# Finding the biaxial strain in the (0001) plane at which Ti2ZnGeO6 (R3) reaches a target mean nearest-neighbour distance

For Ti2ZnGeO6 (R3), we look for the biaxial strain in the (0001) plane that gives a mean nearest-neighbour distance of 1.9147 Å within 0.0010 Å. Each run is a calculation with PBE in the unnamed code. Only the settings -3, -2, -1 and 0 % can be used in the calculations.

We begin at 0 % and obtain 1.9344 Å. Because the current value is too high and stretching a crystal usually moves its atoms apart, the setting is moved accordingly. The run at -2 % gives 1.9199 Å. A straight line through the last two runs reaches the target at about -2.7 %. The nearest available setting is -3 %, which gives 1.9150 Å. Since this is within the tolerance, the search is complete.